# Finding the pressure that gives CdSnSbI (Pmmn) a chosen density

The aim is to find the pressure at which CdSnSbI (Pmmn) has a density of 6.92 g/cm³, to within 0.02 g/cm³. Each trial setting is calculated with PBE+D3(BJ) using VASP 6.6.1. Runs are available at 0, 0.5, 1, 1.5 and 2 GPa and at no other settings.

We begin at 0.5 GPa and obtain 6.74 g/cm³.

The value obtained so far is too low. Since pressure raises the density, the next run uses 1 GPa, which gives 6.83 g/cm³.

From the last two results, a linear estimate places the target at roughly 1.50 GPa. The run at 1.5 GPa, the nearest available setting, yields 6.92 g/cm³.

That is within the tolerance, and the search stops here, after three runs in total.